Calculations with PET-OMat-S in UPET 0.3.1 were run to find the biaxial strain in the (0001) plane that brings the volume per atom of LaY3O6 (R3) to 15.8 Å³, within 0.1 Å³. Calculations can only be run at -1.2, 0, +1.2 and +2.4 %.

Starting at 0 %, the calculation yields 15.4 Å³. Because stretching a crystal usually gives it more volume, a value that is too low calls for a move toward +1.2 %. The run there gives 15.6 Å³. A straight line through the last two runs reaches the target at about +2.4 %. The nearest available setting is +2.4 %, which gives 15.8 Å³. The target of 15.8 Å³ is met within the tolerance, and no further runs are needed.